Finding a crystal with the wanted maximum zone-centre phonon frequency without LO shift among crystals that contain magnesium

We have 13 crystals that contain magnesium and want the one whose maximum zone-centre phonon frequency without LO shift is 595.09 cm⁻¹, give or take 10.00 cm⁻¹. Using AM05 in VASP 6.6.1, we compute the maximum zone-centre phonon frequency without LO shift candidate by candidate.

From earlier calculations we already know the mean nearest-neighbour distance of each candidate:

| candidate | mean nearest-neighbour distance (Å) |
|---|---|
| MgTe (wurtzite) | 2.7992 |
| MgAuSb (half-Heusler) | 2.7926 |
| MgS (zinc blende) | 2.4539 |
| MgCuSb (half-Heusler) | 2.6709 |
| MgSc2C2 (P-6m2) | 2.1835 |
| MgTe (zinc blende) | 2.8004 |
| SrMgTe2 (P4/mmm) | 3.1729 |
| Mg2C (antifluorite) | 2.3503 |
| MgS (NiAs type) | 2.5987 |
| MgPtSb (half-Heusler) | 2.7153 |
| MgInSb (half-Heusler) | 3.0402 |
| MgAg (CsCl type) | 2.8482 |
| Mg2AlCuSe4 (I-42m) | 2.4532 |

We can use a trend from earlier results. For crystals that contain magnesium, the maximum zone-centre phonon frequency without LO shift is mostly lower where the mean nearest-neighbour distance is larger.

The first candidate, Mg2AlCuSe4, comes out at 341.23 cm⁻¹. Since the result is below the target, we pick MgSc2C2, with a smaller mean nearest-neighbour distance of 2.1835 Å. Result: 594.60 cm⁻¹. This crystal meets the target, and we stop after two runs.